Tuning the refractive index of LaAgO2 (P6_3/mmc) by pressure

The refractive index of LaAgO2 (P6_3/mmc) should reach 2.28 within 0.01. The pressure is varied to find the point. Method: PBE, program: the unnamed code. The choice is limited to 0, 5, 10 and 20 GPa. Runs at other settings are not possible.

Run 1, at 10 GPa: 2.23.
The value lies below the target. A second run at 5 GPa should show the direction. It gives 2.21.
A straight line through the last two runs reaches the target at about 22.5 GPa. The nearest available setting is 20 GPa. It gives 2.28.
The value is within the tolerance. The target was 2.28. Runs made: three runs.